Which of 13 crystals that contain selenium has a band gap of 1.9 eV, within 0.1 eV? The band gap is calculated with TPSS in VASP, one candidate at a time.

The formation energy of each candidate is known from earlier calculations and is listed below.

```
candidate          formation energy (eV/atom)
Mg3CdSe2S2 (Cm)                         -1.21
GeSe (rock salt)                        -0.26
MgHgTeSe (R3m)                          -0.64
Pb4SeS3 (Pm-3m)                         -0.57
GaIn3Se4 (I-42m)                        -0.50
NaLiTa2Se6 (Cmmm)                       -0.70
Pb4Se3S (Pm-3m)                         -0.58
CsAuSe (Cmcm)                           -0.73
Ge2SeS (P4/mmm)                         -0.24
Mg3CdSe2S2 (Pm)                         -1.21
Pb2SeS (P3m1)                           -0.47
ZnHgTeSe (R3m)                          -0.28
Zn4TeSe3 (P-43m)                        -0.59
```

For crystals that contain selenium, earlier results suggest that a higher formation energy usually comes with a smaller band gap, so the choice follows that trend.

1. First, ZnHgTeSe is calculated, with a band gap of 0.0 eV.
2. This is too low, so a crystal with a lower formation energy is taken next: CsAuSe, with -0.73 eV/atom. It gives 1.9 eV.

With a result this close to 1.9 eV, this crystal is the one looked for, and the search is complete.